For CuTe (sheet), the question is at which share of Te replaced by Cl the distance to the site's neighbours reaches 2.454 Å, within 0.004 Å. Calculations with PBEsol in GPAW 26.7.0 answer it one run at a time. It helps to keep in mind that the calculations cover just 0, 6.25, 12.5 and 25 %, and nothing beyond these settings.

The search opens at 25 %, with a result of 2.392 Å.
The first run already used a setting at one end of the available range, and its result came out too low. That leaves only settings on one side to try, so the next run uses 12.5 %. It gives 2.452 Å.
With this, the target of 2.454 Å is met within the tolerance, and no further runs are needed.